Question: for which share of Ge replaced by Sn is the lattice parameter c of Si11Ge3C2 (Cm) equal to 6.5064 Å, within 0.0100 Å? I settle it with calculations at the MACE-MPA-0 level in MACE 0.3.16. Only the following settings can be computed: 0, 33.3, 66.7 and 100 %.

At 100 % I obtain 6.7438 Å. Starting from the extreme setting gave a value that is too high, so I move inward to 66.7 %. The result is 6.6270 Å. From the last two points, a straight line gives roughly 32 %. The closest setting I can use is 33.3 %, and it gives 6.5722 Å. The result improved but is not there yet, so I continue in the same direction to 0 %, finding 6.4995 Å. This satisfies the tolerance, so no further run is needed. Interpolating between the runs, I would expect exactly 6.5064 Å at about 3.2 %.